The question addressed here is the biaxial strain in the (001) plane needed for the volume per atom of V4Pd5Pt3 (C2) to reach 14.8 Å³ within 0.1 Å³. It is answered by r2SCAN calculations run in VASP 6.6.1. Calculations are available only at 0, +1.5, +3 and +4.5 %.

A first calculation at 0 % yields 14.3 Å³.
It is known that stretching a crystal usually gives it more volume. Given a result that is too low, the search continued with +1.5 %, which gave 14.4 Å³.
The result approached the target but did not reach it. A further step to +4.5 % gives 14.8 Å³.
This lies within the tolerance, and the search ends after three runs.